There are 10 candidates, all crystals that contain gallium. The goal is an effective electron mass of 0.241 mₑ, with a tolerance of 0.010 mₑ. Calculations use LAK in VASP 6.6.1, one crystal at a time. The geometries are PBEsol-relaxed.

The table lists the minimum direct gap for each candidate. The values come from earlier calculations.

| candidate | structure | minimum direct gap (eV) |
|---|---|---|
| Al2GaInN4 | P3m1 | 2.00 |
| Al4Ga2P5N | P3m1 | 0.49 |
| AlGaSbAs | Pm | 0.42 |
| Ga5SbAs2P2 | R3m | 0.30 |
| AlGaInN3 | P3m1 | 1.54 |
| AlGa2InO6 | P-3m1 | 3.21 |
| ScAl2GaN4 | P-42m | 4.34 |
| Y2ScGaN4 | C2/m | 1.97 |
| GaInO3 | P6_3/mmc | 2.72 |
| GaIn7N8 | P3m1 | 0.48 |

The choice is guided by earlier results for crystals that contain gallium. There, a larger minimum direct gap usually means a larger effective electron mass.

The opening candidate, AlGa2InO6, yields 0.285 mₑ. The value lies above the target. A candidate with a smaller minimum direct gap is needed. GaInO3, at 2.72 eV, gives 0.236 mₑ. This is the crystal that was looked for. The search took two runs.